Adjusting biaxial strain in the (001) plane to reach a chosen mean nearest-neighbour distance in Sc5GaN6 (C2/m)

Aim of this series: the biaxial strain in the (001) plane giving Sc5GaN6 (C2/m) a mean nearest-neighbour distance of 2.245 Å within 0.002 Å, found from runs with PBEsol in VASP 6.6.1. We could run the calculations at 0, +1, +2 and +3 %, and at no other settings.

First run at 0 %: 2.214 Å. So far the result was too low. It is known that stretching a crystal usually moves its atoms apart. On that basis +1 % was chosen next. It gave 2.224 Å. The last two results, joined by a straight line, put the target near +3.1 %. The next run was at +3 %, the closest available, and gave 2.245 Å. That met the target within the tolerance. The search was closed after three runs.